For NiIr11 (P-6m2), the pressure giving a mean nearest-neighbour distance of 2.6782 Å (within 0.0008 Å) is determined by r2SCAN calculations in the unnamed code. Calculations are available only at 0, 2, 4 and 6 GPa.

A first run at 6 GPa gives 2.6624 Å. As the value is too low and pressure usually brings the atoms closer together, the next run uses 4 GPa. The result is 2.6673 Å. A linear estimate from the last two runs gives about -0.4 GPa. The closest setting available is 0 GPa, which yields 2.6776 Å. This lies within the tolerance, and the search is complete.